The task is to determine the share of Si replaced by Ge that brings the volume per atom of Si (C2/m) to 23.16 Å³ within 0.20 Å³. All runs use PBEsol in GPAW. Runs are available only at the following settings: 0, 37.5, 62.5, 75 and 100 %.

Starting at 37.5 %, the calculation gives 21.98 Å³.

The value is too low, and the direction of change is not yet known. A second run at 75 % gives 23.13 Å³.

This satisfies the tolerance, so no further runs are needed. Total: two runs.